Transverse speed of sound across crystals that contain oxygen and the search for a target value

Among 12 crystals that contain oxygen, I looked for one with a transverse speed of sound of 3.4 km/s to within 0.1 km/s. The calculations were done with MACE-MPA-0 in MACE 0.3.16, one candidate at a time.

For reference, these are the volumes per atom of the candidates, known from earlier calculations:

| candidate | volume per atom (Å³) |
|---|---|
| ZnSiO3 (C2/m) | 9.9 |
| LuYSi2O7 (C2/m) | 13.1 |
| KZrTiBiO6 (Cm) | 17.8 |
| Mg6MnO8 (Fm-3m) | 10.3 |
| InCuO2 (P6_3/mmc) | 14.4 |
| BaBe3O4 (P-62c) | 11.1 |
| La2LuYO6 (Pm) | 15.1 |
| ScInSi2O7 (C2/m) | 12.2 |
| ZrHf4C4O (R3m) | 12.5 |
| Sc2TiSnO7 (Cm) | 14.1 |
| NaLaRu2O6 (Amm2) | 12.1 |
| Mg4HfSiO8 (F-43m) | 10.8 |

Among crystals that contain oxygen, a larger volume per atom has mostly gone with a lower transverse speed of sound in earlier results. That helped decide which candidate to try.

First came InCuO2. Its transverse speed of sound came out at 2.3 km/s.

That is too low, so the next candidate has a smaller volume per atom: BaBe3O4, with 11.1 Å³. It gave 4.0 km/s.

From the two latest results, a straight line suggests a volume per atom of roughly 12.3 Å³. Among the remaining candidates, ScInSi2O7 is closest with 12.2 Å³. Its result was 4.0 km/s.

Since the result is above the target, I moved to a larger volume per atom and took Sc2TiSnO7 (14.1 Å³), which gave 3.4 km/s.

That matches the target of 3.4 km/s within the tolerance, so this is the crystal I was looking for. It took four runs to find it.